# Finding a crystal with a target density among crystals of four elements

Which of 9 crystals of four elements has a density of 7.2 g/cm³, within 0.1 g/cm³? We calculate the density one candidate at a time with MACE-MPA-0+D3(BJ) in MACE 0.3.16.

The known mean atomic mass of all candidates is listed in the following table.

```json
[
  {"candidate": "HfTi2SnO8", "structure": "Imm2", "mean atomic mass (u)": 43.41},
  {"candidate": "Ba2TaBiO6", "structure": "C2/m", "mean atomic mass (u)": 76.06},
  {"candidate": "Hf2TiSiO8", "structure": "I-4m2", "mean atomic mass (u)": 46.74},
  {"candidate": "AlGaCu2O4", "structure": "Pnnm", "mean atomic mass (u)": 35.97},
  {"candidate": "NbCu3Te3Se", "structure": "R3m", "mean atomic mass (u)": 93.16},
  {"candidate": "AlGaBN3", "structure": "Cm", "mean atomic mass (u)": 24.92},
  {"candidate": "CaAl2Ga2O7", "structure": "P-1", "mean atomic mass (u)": 28.79},
  {"candidate": "Li4TeSeO8", "structure": "Amm2", "mean atomic mass (u)": 25.88},
  {"candidate": "LaIn2BiO6", "structure": "P-3m1", "mean atomic mass (u)": 67.35}
]
```

The choice is guided by earlier results for crystals of four elements: where the mean atomic mass is higher, the density is mostly higher as well.

1. First, Li4TeSeO8: the result is 3.8 g/cm³.
2. Since the value is below the target, we turn to Ba2TaBiO6, with a higher mean atomic mass of 76.06 u. It returns 7.9 g/cm³.
3. The straight line through the last two results reaches the target at a mean atomic mass of about 67.49 u. Next is LaIn2BiO6, whose mean atomic mass of 67.35 u is nearest, and the result is 7.2 g/cm³.

This crystal falls within the tolerance and is therefore the match. The search took three runs.